Biaxial strain in the (001) plane as a handle on the in-plane stress of Ni2PdPtGe4 (Pm)

So, for Ni2PdPtGe4 (Pm), we're looking for the biaxial strain in the (001) plane where the in-plane stress comes out at −2.63 GPa, within 0.40 GPa. Each run is a PET-OMat-S calculation in UPET. Here the choice is fixed in advance: a run is possible at -2, -1, +1 and +2 % and at no other setting.

First we try +1 %, which gives 1.61 GPa. With the value too high, and given that more stretching needs more tensile stress, the next setting to try is −1 %. It gives −1.73 GPa. Put a straight line through the last two results and it crosses the target around −1.5 %. The closest setting on offer is −2 %, which gives −3.56 GPa. That leaves us with no match. The neighbours −2 % and −1 % straddle −2.63 GPa without either meeting the tolerance. Closest is −1 %, with −1.73 GPa. If we just draw a straight line between their results, it reaches −2.63 GPa around −1.5 %.